Screening films with (11-20) faces for a target electron affinity

Sequential PBEsol+D3 calculations in SIESTA are used to identify, among 9 films with (11-20) faces, a crystal with an electron affinity of 3.743 eV within 0.080 eV.

From earlier calculations, the candidates have the following band gaps:

```json
[
  {"candidate": "CdS(11-20)", "crystal structure": "wurtzite", "film": "4.1 Å", "band gap (eV)": 2.6},
  {"candidate": "MgZnSe2(11-20)", "crystal structure": "R3m", "film": "6.1 Å", "band gap (eV)": 2.5},
  {"candidate": "MgGeN2(11-20)", "crystal structure": "P3m1", "film": "8.0 Å", "band gap (eV)": 0.7},
  {"candidate": "InN(11-20)", "crystal structure": "wurtzite", "film": "9.0 Å", "band gap (eV)": 0.5},
  {"candidate": "CdTe(11-20)", "crystal structure": "wurtzite", "film": "4.6 Å", "band gap (eV)": 2.6},
  {"candidate": "CdO(11-20)", "crystal structure": "wurtzite", "film": "5.4 Å", "band gap (eV)": 0.9},
  {"candidate": "Zn3Te2Se(11-20)", "crystal structure": "P3m1", "film": "6.4 Å", "band gap (eV)": 1.7},
  {"candidate": "GaInSb2(11-20)", "crystal structure": "P3m1", "film": "9.1 Å", "band gap (eV)": 1.0},
  {"candidate": "LaAuO2(11-20)", "crystal structure": "R-3m", "film": "7.8 Å", "band gap (eV)": 2.6}
]
```

Earlier results for films with (11-20) faces show that a larger band gap mostly accompanies a smaller electron affinity. This trend guides the choice of candidates.

The search starts with LaAuO2(11-20): 1.433 eV. The last value lies below the target. Moving to a smaller band gap, InN(11-20) (0.5 eV) is calculated, and 4.884 eV is obtained. From a linear fit to the last two results, the target corresponds to a band gap near 1.2 eV. GaInSb2(11-20), at 1.0 eV, is calculated next: 3.708 eV. This is the crystal that was sought, and the search ends.